For ZnO (wurtzite), which pressure gives a lattice parameter a of 3.20 Å, within 0.01 Å? Each run is a PET-OMAD-S calculation in UPET. Only the following settings are available: 0, 4, 8 and 12 GPa.

First run: 0 GPa, giving 3.23 Å. Because pressure usually shortens the lattice parameters and the current value is too high, the next setting to try is 4 GPa. This yields 3.20 Å. The result is close enough to the target 3.20 Å. No further run is needed.